# How the biaxial strain in the (001) plane controls the volume per atom of CaNb2O6 (P4_2/mnm)

The question is this. At which biaxial strain in the (001) plane does the volume per atom of CaNb2O6 (P4_2/mnm) reach 12.293 Å³, within 0.030 Å³? Calculations with PBEsol in VASP 6.6.1 will answer it. Calculations are available only at the following settings: -3.6, -2.4, -1.2 and 0 %.

The first run, at −3.6 %, gives 11.907 Å³. So far the result is too low. It is known that stretching a crystal usually gives it more volume. The search therefore moves to −1.2 %. The value there is 12.292 Å³. This lies within the tolerance of the target, so the search ends.